# Selecting from crystals that contain phosphorus by refractive index

Among 14 crystals that contain phosphorus, the aim is a refractive index of 1.7 within 0.1. Candidates are calculated one after another with PBE in VASP. The table below lists the band gap of each candidate, taken from earlier calculations.

```
candidate	structure	band gap (eV)
AlBSbP	R3m	0.756
Al3InP4	Cm	1.684
Na3PS4	P-42_1c	2.279
Al4As3P	P-43m	1.383
AlGa3P4	P-43m	1.641
AlGaInP3	Imm2	1.358
NaScPBr	R3m	2.098
BaCa2AsP	P4mm	1.652
AlGa4P5	I-4m2	1.614
Li4PH	I4_1/a	1.192
YAlP2	P3m1	1.348
Al5InP6	P31m	1.868
KPH2	P2_1/m	2.126
BaNa2MgPNO8	P3	4.416
```

Earlier results for crystals that contain phosphorus show that those with a larger band gap mostly have a lower refractive index. This guides the choice of candidates.

The first candidate is Na3PS4, with a refractive index of 2.0.

Since the result is too high, the next candidate has a larger band gap. BaNa2MgPNO8, with 4.416 eV, gives 1.7.

Since the result falls within the tolerance of the target, this crystal is the answer and the search ends.